**Finding the thickness of a film with (001) faces that gives BaI2 (Pnma) a set minimum direct gap**

Which thickness of a film with (001) faces gives BaI2 (Pnma) a minimum direct gap of 4.613 eV, within 0.040 eV? Each run is a PBE calculation in SIESTA. The available settings are 5.4, 10.8, 16.3 and 21.7 Å, and no runs can be made at other values.

Initial setting 21.7 Å gives 3.890 eV. First run at an extreme setting: the value is too low. All remaining settings lie on one side of it. Next is 16.3 Å, with a result of 4.065 eV.

Still short of the target. Going further, to 5.4 Å, gives 4.619 eV. This meets the target within the tolerance, and no further runs are needed.